### Looking through crystals of space group Fmm2 for a suitable density of states near the Fermi level

There are 8 crystals of space group Fmm2 to choose from, and the one wanted has a density of states near the Fermi level of 0.115 states/eV per atom, to within 0.020 states/eV per atom. Its density of states near the Fermi level is found by calculations with PBEsol in SIESTA, done for one candidate after another. The crystal structures used here had been relaxed beforehand with a different method, PBE. The following table gives the mean atomic mass of all candidates, which is known beforehand.

| candidate | mean atomic mass (u) |
|---|---|
| Fe3CoB2 | 41.3 |
| W3Si5Ge | 85.0 |
| CoPd3B2 | 66.6 |
| CoNi3B2 | 42.8 |
| Mn3CoB2 | 40.9 |
| Nb2WMo2 | 112.3 |
| FeNi3B2 | 42.3 |
| Fe2CoNiB2 | 41.8 |

Earlier results for crystals of space group Fmm2 show that those with a higher mean atomic mass mostly have a lower value of the density of states near the Fermi level. This was used to guide the choice of candidates.

Fe3CoB2 is calculated first, with a result of 0.734 states/eV per atom.

Since the result is above the target, a crystal with a higher mean atomic mass is chosen next. This is W3Si5Ge, whose mean atomic mass is 85.0 u, and it gives 0.107 states/eV per atom.

This is within the tolerance of the target, so this crystal is the one that was looked for.